The goal is to find the pressure at which the mean nearest-neighbour distance for ZnAl2GeO6 (P-6m2) comes to 1.8307 Å, within 0.0006 Å. I ran LDA calculations in CP2K at several settings. The calculations can only be done at 0, 1.5, 3 and 4.5 GPa. Any answer has to come from that set.

At 0 GPa, the first calculation comes out at 1.8355 Å. The value so far is too high. Since pressure usually brings the atoms closer together, the next setting to try is 3 GPa, which gave 1.8296 Å. The target lies between the results at 0 GPa and 3 GPa, so the next run is at 1.5 GPa, in between. It gives 1.8324 Å. That's where the search stops, with no setting inside the tolerance. The target, 1.8307 Å, lies between what 1.5 GPa and 3 GPa give, and those two are neighbours. 3 GPa is the closer of the pair at 1.8296 Å, and linear interpolation puts the crossing near 2.4 GPa.